Which biaxial strain in the (0001) plane gives MgGeN2 (R3m) an in-plane stress of 6.6 GPa, within 0.8 GPa? Each run is a PBEsol calculation in VASP. The available settings are -2.4, -1.2, +1.2 and +2.4 %, and no runs can be made at other values.

Run 1 at -1.2 % yields -4.2 GPa. Current value: too low. It is known that more stretching needs more tensile stress. This points to +2.4 % as the next setting, and it gives 7.1 GPa. That lies close enough to the target of 6.6 GPa, and the search stops here after two runs.